Target: a maximum zone-centre phonon frequency without LO shift of 148.62 cm⁻¹ for AsTe (rock salt), with a tolerance of 0.60 cm⁻¹. We vary the biaxial strain in the (001) plane and calculate each case with PBEsol in VASP. The settings we can actually compute are -1, -0.5, 0, +0.5 and +1 %, and no others.

Starting from 0 %, we obtain 152.18 cm⁻¹. That is too high. One run does not tell us which way to go, so we try +0.5 % next and get 150.50 cm⁻¹. Fit a straight line to the last two results and the target lands at roughly +1.06 %. At +1 %, the nearest setting, we get 149.04 cm⁻¹. That lands within the tolerance around the target 148.62 cm⁻¹, and we stop.